A search among crystals of space group P3m1 for a wanted minimum direct gap

There are 9 crystals of space group P3m1 to choose from. The aim is a minimum direct gap of 1.98 eV, within 0.07 eV. Candidates are calculated one after the other with PBE0@PBE in GPAW 26.7.0. The crystal structures had been relaxed beforehand with PBEsol.

The mean atomic mass requires no new calculation. The table shows it for every candidate.

<table>
<tr><th>candidate</th><th>mean atomic mass (u)</th></tr>
<tr><td>Al2GaIn3P6</td><td>54</td></tr>
<tr><td>Cd3TeSe2</td><td>104</td></tr>
<tr><td>Ge5PbC6</td><td>54</td></tr>
<tr><td>AlInP2</td><td>51</td></tr>
<tr><td>MgZn2SeS2</td><td>50</td></tr>
<tr><td>MgCd2S3</td><td>58</td></tr>
<tr><td>CaZnO2</td><td>34</td></tr>
<tr><td>Ga3AsN4</td><td>43</td></tr>
<tr><td>AlGa5As6</td><td>69</td></tr>
</table>

The choice is guided by a trend. For crystals of space group P3m1, those with a higher mean atomic mass mostly show a smaller minimum direct gap.

A first calculation, for AlInP2, gives a minimum direct gap of 3.06 eV. This is too high. The next candidate should have a higher mean atomic mass. We take MgCd2S3, with a mean atomic mass of 58 u. It gives 3.28 eV. The result for MgCd2S3 moved away from the target, against the rule of thumb. The mean atomic mass is not all that counts. The search continues. Since the result was too high, I moved to a crystal with a higher mean atomic mass, AlGa5As6 (69 u), and got 1.99 eV. The search is complete after three runs. This is the crystal sought.